Calculations with optB86b-vdW in VASP 6.6.1 were used to find, among 9 crystals that contain scandium, one whose maximum zone-centre phonon frequency without LO shift is 519.61 cm⁻¹, within 20.00 cm⁻¹. One candidate was calculated at a time. The table below gives the volume per atom for each candidate, as obtained in earlier calculations.

```
candidate	structure	volume per atom (Å³)
ScAg	CsCl type	19.677
ScB2	P6/mmm	9.978
Sc2AlN3	I4/mmm	10.507
Sc2AlN3	P-3m1	10.357
ScInN2	R-3m	12.061
YScN2	P4/mmm	13.029
Sc2InN3	P-3m1	11.823
MgScSe2I	I-4m2	29.380
ScN	rock salt	11.333
```

Earlier results for crystals that contain scandium show that those with a larger volume per atom mostly have a lower maximum zone-centre phonon frequency without LO shift, and this was used to guide the choice of candidates.

The search was started with Sc2AlN3 (I4/mmm), which gave 711.09 cm⁻¹.

To bring the result down, ScAg was taken next, as its volume per atom of 19.677 Å³ is larger. It gave 166.16 cm⁻¹.

From a straight line through the last two results, a volume per atom of about 13.729 Å³ would be needed. YScN2, with 13.029 Å³, is the closest of those left and gave 525.53 cm⁻¹.

The tolerance is met, so this is the crystal that was being looked for.